Calculations (LDA, CP2K 2026.2) are used to find at which pressure the lattice parameter a of GaB3AsN3 (Cm) equals 13.4503 Å, to within 0.0400 Å. The available settings are limited to 0, 2, 3 and 4 GPa.

Starting at 4 GPa, a value of 13.1010 Å is found. Because pressure usually shortens the lattice parameters, and the value obtained so far is too low, the search was moved to 2 GPa. This run gave 13.4284 Å. The value is within the tolerance, and the search was stopped here, after two runs.